## Density of MgZn4CdO6 (P2/m) as a function of biaxial strain in the (001) plane

At which biaxial strain in the (001) plane does the density of MgZn4CdO6 (P2/m) come to 6.62 g/cm³, within 0.01 g/cm³? The question is addressed by calculations with r2SCAN, carried out in VASP. Calculations are available only at -1.6, -0.8, 0, +0.8 and +1.6 %, so the question can be answered only for these settings.

The first run, at 0 %, gives 6.64 g/cm³.

As the result is too high and stretching a crystal usually lowers its density, the search moves to +0.8 %. That run gives 6.58 g/cm³. The target 6.62 g/cm³ falls between the results for 0 % and +0.8 %, which are adjacent settings. Both miss the tolerance. Closest: 0 %, at 6.64 g/cm³. A straight line between the two results crosses the target near +0.27 %.